### Screening crystals that contain calcium by effective electron mass

Calculations with LDA in GPAW, made for one candidate at a time, are to find which of 10 crystals that contain calcium has an effective electron mass of 1.19 mₑ, within 0.09 mₑ. The minimum direct gap of every candidate is known from previous calculations and is collected in the following table.

```
candidate  structure  minimum direct gap (eV)
CaMgO2          R-3m                     4.63
Ca2ZrPbO6     P4/mmm                     2.74
BaCaZr2O6       Amm2                     3.62
CaMoO4        I4_1/a                     3.47
Ca3PN          Pm-3m                     0.63
CaAl2C2        P-3m1                     1.87
CaHfO2F2         R3m                     5.50
Ca2TaAlO6       I4/m                     4.07
Ca3AsN         Pm-3m                     0.57
BaCaFeH6       F-43m                     1.20
```

Since earlier results for crystals that contain calcium mostly pair a larger minimum direct gap with a larger effective electron mass, the candidates are chosen accordingly. The first candidate is CaHfO2F2, whose effective electron mass comes out as 3.87 mₑ. This is too high, so a crystal with a smaller minimum direct gap comes next: CaAl2C2, with a minimum direct gap of 1.87 eV. It gives 0.38 mₑ. A straight line through the last two results suggests a minimum direct gap near 2.71 eV. Ca2ZrPbO6, at 2.74 eV, is the nearest remaining candidate and yields 0.33 mₑ. Against the rule of thumb, Ca2ZrPbO6 moved the value away from the target. The minimum direct gap alone does not decide the result, and the search continues. To raise the value, a crystal with a larger minimum direct gap is needed. Ca2TaAlO6, with 4.07 eV, gives 1.25 mₑ. This crystal meets the target, and the search ends after four runs.